**Which thickness of a film with (100) faces gives TiO2 (P4_2/mnm) the right ionisation energy**

We want to find the thickness of a film with (100) faces at which TiO2 (P4_2/mnm) has an ionisation energy of 9.2 eV, give or take 0.1 eV. To get there, we run HSEsol in VASP 6.6.1. Before any of this, the crystal structures were relaxed using PBEsol. We can only run it at 4.6, 6.9, 9.2 and 11.5 Å, so those are the settings to pick from.

We start at 9.2 Å and get 8.8 eV. The value is below the target, but one run doesn't tell us which way to move. At 6.9 Å we get 8.9 eV.

The last step helped but fell short. Going on to 4.6 Å, we get 9.2 eV. So we're within the tolerance, and that ends the search.